The biaxial strain in the (100) plane at which GeSnTe2 (C2/m) attains a specified strain normal to the plane

For GeSnTe2 (C2/m), the question is which biaxial strain in the (100) plane yields a strain normal to the plane of 0.891 %, within 0.100 %. The answer is sought through PBE calculations performed with the unnamed code. The admissible settings are limited to -1.5, -0.75, +0.75 and +1.5 %.

The search begins at +0.75 %, which gives -0.644 %. At this stage the result is too low. It is known that a crystal that is stretched in a plane usually gets thinner across it. The search therefore moves to -1.5 %, where the value is 1.312 %. The straight line through the previous two results meets the target at about -1.02 %. Taking the nearest available setting, -0.75 %, the value obtained is 0.634 %. Between -1.5 % and -0.75 %, two neighbouring settings, the result passes through the target of 0.891 %. Neither setting, however, gives a value within the tolerance, so the search finds no match. The nearest value is 0.634 %, obtained with -0.75 %. Interpolating linearly gives an estimate of about -1.03 % for the target.

The runs described above are collected in the table that follows, ordered as they were performed.

```
strain (%),normal strain (%)
0.75,-0.644
-1.5,1.312
-0.75,0.634
```